### Adjusting biaxial strain in the (0001) plane to reach a given density of states near the Fermi level in TiMoTe2Se2 (P-6m2)

Goal: a density of states near the Fermi level of 0.56 states/eV per atom for TiMoTe2Se2 (P-6m2), within 0.01 states/eV per atom, set by biaxial strain in the (0001) plane. All runs are PBE+D3(BJ) calculations in GPAW. The available settings are limited to -1.6, -0.8, 0, +0.8 and +1.6 %. No other values can be run.

The first run, at 0 %, gives 0.51 states/eV per atom. The value is below target. To find the direction, the next run is at -1.6 %: 0.63 states/eV per atom.

A straight line through the last two runs reaches the target near -0.67 %. The nearest available setting, -0.8 %, gives 0.57 states/eV per atom. That meets the target within the tolerance. The search stops here after three runs.